Selection of a crystal by transverse speed of sound among crystals of space group P-3m1

Among 14 crystals of space group P-3m1, one with a transverse speed of sound of 1.607 km/s (tolerance 0.100 km/s) is sought. Each candidate is calculated in turn at the PBEsol level in the unnamed code.

Values of mean nearest-neighbour distance for each candidate, from earlier calculations, are listed below.

```
candidate   mean nearest-neighbour distance (Å)
AlCu2Ag                                    2.58
ZrTaC2                                     2.26
Ba3Zr2PbO9                                 2.26
ZnNiGe2                                    2.41
ZnNiPb2                                    2.63
Hg2SnS3                                    2.75
Ge3SeS2                                    2.69
Ba3HfSn2O9                                 2.23
ZnNiSn2                                    2.55
Ba2SrTi3O9                                 2.13
Sc5AlN6                                    2.19
AlGa2InO6                                  1.96
Nb4W5                                      2.73
TiCrSb2                                    2.71
```

The selection uses a trend from earlier results for crystals of space group P-3m1: where the mean nearest-neighbour distance is larger, the transverse speed of sound is mostly lower.

1. Starting with ZnNiGe2, the result is 2.375 km/s.
2. Since the value is above the target, ZnNiSn2 is chosen next for its larger mean nearest-neighbour distance of 2.55 Å. It yields 2.228 km/s.
3. The result exceeds the target. The next candidate has a larger mean nearest-neighbour distance: Ge3SeS2 (2.69 Å), which gives 3.201 km/s.
4. For Ge3SeS2, the value shifted in the wrong direction. The mean nearest-neighbour distance therefore does not determine the result alone, and further candidates are needed. Since the value is above the target, Hg2SnS3 is chosen next for its larger mean nearest-neighbour distance of 2.75 Å. It yields 1.645 km/s.

The target is reached with Hg2SnS3 (1.645 km/s), after four runs.